### Minimum direct gap of GeSnO4 (Cmmm) as a function of strain along [010] under uniaxial stress

The strain along [010] under uniaxial stress is varied until the minimum direct gap of GeSnO4 (Cmmm) equals 2.83 eV to within 0.02 eV. Each run is a calculation with HSE06@PBE in GPAW. All calculations were performed on structures that had been relaxed beforehand with PBEsol. Runs can be carried out at -3, -1.5, 0, +1.5 and +3 % only.

Starting at 0 %, the value obtained is 2.76 eV.

This is too low. Since a single run does not show in which direction to move, a second run is made at +1.5 %, giving 2.68 eV.

A linear estimate based on the last two results places the target near −1.3 %. The run is made at the closest available setting, −1.5 %, and yields 2.84 eV.

This value agrees with the target of 2.83 eV within the tolerance, so no further run is required.